We look for the pressure that brings the effective hole mass of KSn2Cl5 (I4/mcm) to 1.26 mₑ (tolerance 0.03 mₑ), using PBE in VASP 6.6.1. Runs are possible only at 0, 1, 2 and 4 GPa.

At 0 GPa, the first result is 1.67 mₑ. The first run uses the setting at one end of the range and gives a value that is too high. Only settings on one side remain, so 1 GPa comes next. It gives 1.42 mₑ. By a straight line through the two latest runs, the target falls at about 1.6 GPa. The closest setting, 2 GPa, yields 1.26 mₑ. The value falls within the tolerance. No further run is needed.

The following table gives every run, in the order it was made.

| pressure (GPa) | hole mass (mₑ) |
|---|---|
| 0 | 1.67 |
| 1 | 1.42 |
| 2 | 1.26 |